Here the task is to find, among 12 crystals that contain molybdenum, a crystal whose volume per atom is 10.7 Å³, with a tolerance of 0.2 Å³. Each candidate is calculated separately with PBEsol, running the unnamed code. Each candidate comes with a known mean atomic mass, given in this table.

| candidate | structure | mean atomic mass (u) |
|---|---|---|
| Nb2Co7Mo4 | R3m | 75.5 |
| Rh8Mo | I4/mmm | 102.1 |
| VMo7C4 | P3m1 | 64.2 |
| Ta5Mo3 | P4/mmm | 149.1 |
| WMoSiC | P3m1 | 80.0 |
| CrAlMoC | P6_3mc | 46.7 |
| MgMoO4 | I4_1/a | 30.7 |
| TiNb2Mo3 | P4/mmm | 86.9 |
| HfMo2N3 | Cm | 68.7 |
| MoSi2 | fluorite | 50.7 |
| TaMoCN | P-6m2 | 75.7 |
| Rh9Mo | P-6m2 | 102.2 |

Among crystals that contain molybdenum, a higher mean atomic mass has mostly gone with a larger volume per atom in earlier results, so I let that steer the search.

Starting with TiNb2Mo3, I get 16.0 Å³.

That is too high, so I turn to a crystal with a lower mean atomic mass: CrAlMoC, at 46.7 u. It gives 12.0 Å³.

A linear estimate from the last two runs gives a mean atomic mass of about 33.6 u. The closest candidate still available is MgMoO4, at 30.7 u, and it comes out at 10.8 Å³.

The crystal I was looking for is MgMoO4, with 10.8 Å³.